The lattice parameter c of LuVO4 (I4_1/a) was to be brought to 11.4923 Å, within 0.0200 Å, by choice of the share of O replaced by Se. The runs used SevenNet-l3i5 in SevenNet 0.13.0. No runs were possible between or beyond the listed settings, which were 0, 3.12, 6.25 and 12.5 %.

The first run, at 6.25 %, gave 11.2599 Å. Too low so far. One run alone could not show the direction, and a second was made at 12.5 %, with 11.4845 Å. The search closed at 12.5 %, where the value of 11.4845 Å met the target of 11.4923 Å.